Runs with PET-MAD-S 1.6 in UPET are used to find the biaxial strain in the (10-10) plane at which MoSiC2 (R3m) has a volume per atom of 11.17 Å³, to within 0.04 Å³. Calculations are available only at the following settings: -2.4, -1.2, 0, +1.2 and +2.4 %.

The first setting tried is 0 %, and the value there is 11.51 Å³. It is known that stretching a crystal usually gives it more volume. With the current value too high, the next run therefore uses −1.2 % and returns 11.32 Å³.

The last two runs, joined by a straight line, point to about −2.1 %. The nearest setting that can be used is −2.4 %, giving 11.15 Å³. As this falls within the tolerance, the search is complete.

All of the runs mentioned so far are collected below, in the sequence in which they were made.

```
strain (%),volume per atom (Å³)
0,11.51
-1.2,11.32
-2.4,11.15
```